**Finding the pressure that gives TlReS4 (I4_1/amd) a set effective hole mass**

The task is to set the pressure so that the effective hole mass of TlReS4 (I4_1/amd) is 0.60 mₑ, give or take 0.01 mₑ. We use PBE calculations in VASP 6.6.1. Only the following settings are possible for the runs: 0, 1, 2 and 3 GPa.

We begin with a run at 0 GPa. It gives 0.80 mₑ.

The search started at one end of the range, and the result was too high. That leaves only the settings on one side. I chose 2 GPa for the next run. The result was 0.60 mₑ. This is within the tolerance of the target, so the search ends.